**Tuning the density of Ir2Pb2O7 (Fd-3m) by biaxial strain in the (111) plane**

For Ir2Pb2O7 (Fd-3m), the biaxial strain in the (111) plane is sought at which the density equals 10.64 g/cm³ to within 0.02 g/cm³. The runs use PET-OMat-S+D3(BJ) in UPET 0.3.1. Calculations can be done at -1, 0, +1 and +2 % and at no other setting.

The first run, at 0 %, gives 10.91 g/cm³. It is known that stretching a crystal usually lowers its density. With the current value too high, the search continues at +1 %, which yields 10.77 g/cm³. A linear estimate from the last two runs puts the target at about +1.9 %. The nearest available setting, +2 %, gives 10.63 g/cm³. The result lies close enough to 10.64 g/cm³, so the search stops after three runs.